Which of 16 crystals of three elements had a Debye temperature of 462.06 K, within 30.00 K? To find out, we calculated the Debye temperature of one candidate at a time, using PET-OMAD-S in UPET. We already had the mean atomic mass of all candidates, as shown in the table below.

| candidate | structure | mean atomic mass (u) |
|---|---|---|
| NbV5C3 | P31m | 42.6 |
| CdGeN2 | R-3m | 53.3 |
| TiNb2B6 | R-3m | 33.2 |
| CuGe2As3 | Cc | 72.3 |
| InB4Sb5 | R3m | 76.7 |
| SrMg4Si3 | P4/mmm | 33.6 |
| Cd4SeS3 | Cm | 78.1 |
| NaLaS2 | R-3m | 56.5 |
| Zr4NbN5 | R-3m | 52.8 |
| Cu2AuSn | Ama2 | 110.7 |
| YGa5N6 | P-3m1 | 43.5 |
| ZrNbB4 | P6/mmm | 37.9 |
| WMoN2 | P3m1 | 77.0 |
| Si3Ge7C2 | Cm | 51.4 |
| NaAgCl2 | P3m1 | 50.4 |
| V6SiAs | Pm-3 | 51.1 |

We used a trend seen in earlier results for crystals of three elements: those with a higher mean atomic mass mostly had a lower Debye temperature. This guided which candidate we picked. As the first candidate we took NbV5C3. The result was 547.89 K. We were above the target. Following the rule of thumb, we tried V6SiAs, whose mean atomic mass of 51.1 u is higher. The result was 537.52 K. Since the value was too high, the next candidate needed a higher mean atomic mass. We took NaLaS2 (56.5 u), which gave 265.12 K. We drew a straight line through the last two results. It reached the target at a mean atomic mass of about 52.6 u, so we took Zr4NbN5, the closest remaining candidate at 52.8 u. It gave 614.65 K. This was too high, so next we chose a crystal with a higher mean atomic mass: CdGeN2, whose mean atomic mass is 53.3 u. It gave 450.64 K. This was the crystal we had been looking for, so the search stopped here.